## Candidates from crystals of space group Pmmm for a given density

Question: which of 14 crystals of space group Pmmm has a density of 3.95 g/cm³, within 0.30 g/cm³? The density is calculated for one candidate at a time, with PBE in VASP.

Candidates with their known mean atomic mass:

```
candidate      mean atomic mass (u)
Al3In                          48.9
LiLaGeP2                       56.1
SiGeSn2O8                      38.8
TiVSi2                         38.7
MnFe4Pd2Pt                     85.8
Al4NiIr2Ru                     81.5
MnFe2Ni                        56.3
Nb2VWO8                        45.7
In6Ni5Ag                       90.9
MnFe2Ni7Pt2                    80.6
Fe2CoNi2Pd2Pt                  87.0
FeNiPdRh                       81.0
ZrHfTiGeO8                     43.2
V3WO8                          38.7
```

For crystals of space group Pmmm, earlier results link a higher mean atomic mass with a higher density in most cases. Candidates are picked with this in mind. Beginning with LiLaGeP2 gives 4.75 g/cm³. The result is above target. Next comes Al3In, whose mean atomic mass is lower at 48.9 u, and it gives 4.15 g/cm³. This crystal fits the target, and the search ends after two runs.